Which of 12 crystals that contain oxygen has a density of 4.709 g/cm³, within 0.200 g/cm³? To answer this, the density was calculated one candidate at a time using PBEsol in the unnamed plane-wave code.

Since the mean atomic mass is already available for every candidate, it is given in the following table.

| candidate | mean atomic mass (u) |
|---|---|
| NaZr2BiO6 (R3) | 51.04 |
| AlInCu2O4 (C2/m) | 41.61 |
| SiGe2SnO8 (Cmm2) | 35.00 |
| BaScAlB2O7 (R3) | 28.57 |
| NbAsO4 (Pnna) | 38.64 |
| HfGeO4 (I4_1/a) | 52.52 |
| ZnAlNO (Pmc2_1) | 30.59 |
| Zn2GeO3 (P6_3mc) | 41.90 |
| MgTiO3 (R-3) | 24.03 |
| NbBiO4 (P2/c) | 60.98 |
| Ba3Y2O6 (I4/mmm) | 62.35 |
| HfO2 (I4/m) | 70.16 |

Earlier results for crystals that contain oxygen show that those with a higher mean atomic mass mostly also have a higher density, and this trend was used to guide the choice of candidates.

The first calculation was done for HfGeO4, and the result is 8.478 g/cm³.

Since the result is too high, I chose a crystal with a lower mean atomic mass next, namely MgTiO3 (24.03 u), and it gives 3.912 g/cm³.

The last two results give a straight line that reaches the target at a mean atomic mass of roughly 29.00 u, and BaScAlB2O7, whose mean atomic mass of 28.57 u is nearest among those left, gives 2.965 g/cm³.

The value for BaScAlB2O7 moved away from the target instead of toward it, so the mean atomic mass is not the whole story, and further candidates were tried. Since the result is too low, I chose a crystal with a higher mean atomic mass next, namely Zn2GeO3 (41.90 u), and it gives 5.314 g/cm³.

A straight line through the last two results puts the target at a mean atomic mass of about 38.47 u. Of the remaining candidates, NbAsO4 comes closest with 38.64 u, and it gives 4.832 g/cm³.

That is within the tolerance, which identifies this crystal as the one being searched for.